Target: a work function of 4.403 eV, within 0.040 eV. The candidates are 10 films that contain tin. Their work function is calculated one by one with PBE in VASP.

The mean nearest-neighbour distance of every candidate is known from earlier calculations. It is listed below.

```
candidate          crystal structure                     film  mean nearest-neighbour distance (Å)
CaZrCu2Sn2(11-20)                R3m                    9.0 Å                                2.690
Al3Ni5Sn2(110)                     –  10 Å, Sn at the surface                                2.481
Li2Au3Sn(010)                   C2/m                    6.3 Å                                2.747
SnO2(001)                   I4_1/amd                   20.8 Å                                2.089
AlGaSn(001)                        –   9 Å, Sn at the surface                                2.827
InNi2Sn(110)                 Heusler                    9.0 Å                                2.674
AgPdSn2(010)                       –   8 Å, Ag at the surface                                2.737
CoRu2Sn(110)                 Heusler                    4.4 Å                                2.512
SiSnC2(110)                    I-42d                    5.0 Å                                1.857
LiPd2Sn(110)                 Heusler                    4.5 Å                                2.692
```

Earlier results for films that contain tin show a trend. Those with a larger mean nearest-neighbour distance mostly have a smaller work function. This guides the choice. The rule applies only to films that contain tin.

1. The search starts with SnO2(001). The result is 6.370 eV.
2. That is too high. The next candidate has a larger mean nearest-neighbour distance. It is AlGaSn(001), with a mean nearest-neighbour distance of 2.827 Å. It gives 4.024 eV.
3. A straight line through the last two results puts the target at a mean nearest-neighbour distance of about 2.708 Å. Of the remaining candidates, LiPd2Sn(110) comes nearest, at 2.692 Å. It gives 4.092 eV.
4. Too low. The next pick is CoRu2Sn(110), whose mean nearest-neighbour distance is smaller, at 2.512 Å. The result is 4.540 eV.
5. This lies above the target. The search moves to a larger mean nearest-neighbour distance. The candidate is InNi2Sn(110) (2.674 Å), and it gives 4.412 eV.

It matches the target of 4.403 eV. The search stops after five runs.